# Searching point defects in crystals that contain nitrogen for a chosen change in volume per atom

Among 11 point defects in crystals that contain nitrogen, we look for a change in volume per atom of 3.025 %, within 0.200 %. Calculations with PBE in the unnamed code handle one candidate at a time.

Each candidate's distance to the site's neighbours is already known from past calculations. The table gathers them in one place.

| candidate | crystal structure | defect | mean distance to neighbours (Å) |
|---|---|---|---|
| Al2Ga2AsPN2 | P2 | C-doped, cell of 32 atoms | 1.990 |
| TiNb4N5 | I4/mmm | Ta-doped, cell of 50 atoms | 2.171 |
| SiGeSnN4 | P2_1/m | Ga-doped, cell of 28 atoms | 1.937 |
| Al2Ga3In3N8 | Cm | Ge-doped, cell of 32 atoms | 1.975 |
| CrN | I4/mmm | S-doped, cell of 32 atoms | 2.297 |
| ZrSi2Ge2SnN8 | Pm | B-doped, cell of 42 atoms | 1.637 |
| GaInN2 | R3m | Pb-doped, cell of 28 atoms | 2.303 |
| B2PN | P-4m2 | 25% S | 1.933 |
| Hf2Ti4C3N3 | C2 | B-doped, cell of 36 atoms | 2.235 |
| Li2PNO6 | R32 | 12.5% Pt | 2.399 |
| Hf4CN2 | I-4m2 | Zr-doped, cell of 35 atoms | 2.324 |

Past calculations on point defects in crystals that contain nitrogen point to a trend. A larger distance to the site's neighbours mostly comes with a larger change in volume per atom. This guides the choice of candidates.

The search opens with Pb-doped GaInN2. Its change in volume per atom is 3.666 %. That is too high, so the next candidate should have a smaller distance to the site's neighbours. The choice is B-doped Hf2Ti4C3N3, whose distance to the site's neighbours is 2.235 Å. It gives 0.916 %. Drawing a straight line through the last two results suggests a distance to the site's neighbours of about 2.287 Å. Next is S-doped CrN, which comes nearest with 2.297 Å. It returns 3.158 %. That makes this crystal the answer. It took three runs to find it.